Out of 11 films that contain tin, we want the one with a work function of 4.197 eV, within 0.060 eV. Calculations use PBE in SIESTA and treat one candidate at a time.

The mean nearest-neighbour distance of every candidate is already known from previous calculations. The values are collected here:

| candidate | crystal structure | film | mean nearest-neighbour distance (Å) |
|---|---|---|---|
| Ni2AuSn(110) | Heusler | 8.8 Å | 2.6479 |
| Nb3Sn(111) | Cu3Au type | 9.6 Å | 2.8754 |
| Sn3F(0001) | – | 12 Å, H-capped, F at the surface | 2.4216 |
| Al3Sn(100) | I4/mmm | 10.6 Å | 2.9750 |
| Ge3Sn3Br2(10-10) | – | 11 Å, H-capped, Br at the surface | 2.5355 |
| In3Sn(111) | – | 9 Å, Sn at the surface | 3.1656 |
| Li7Sn2(100) | Cmmm | 9.7 Å | 2.7405 |
| ZnSnN2(11-20) | P-6m2 | 7.4 Å | 2.0927 |
| NiAuSn2(10-10) | P-3m1 | 10.8 Å | 2.6407 |
| AgPd2Sn(100) | – | 7 Å, Pd at the surface | 2.8363 |
| Ni3Sn2Sb2(110) | C2/m | 7.7 Å | 2.5707 |

For films that contain tin, earlier results suggest a simple rule: a larger mean nearest-neighbour distance usually means a smaller work function. We let this rule steer the search. Starting with Ni3Sn2Sb2(110), we find a work function of 4.283 eV. The value exceeds the target, so NiAuSn2(10-10), with a larger mean nearest-neighbour distance of 2.6407 Å, comes next and gives 4.153 eV. After two runs, NiAuSn2(10-10) gives 4.153 eV and meets the target, so we stop.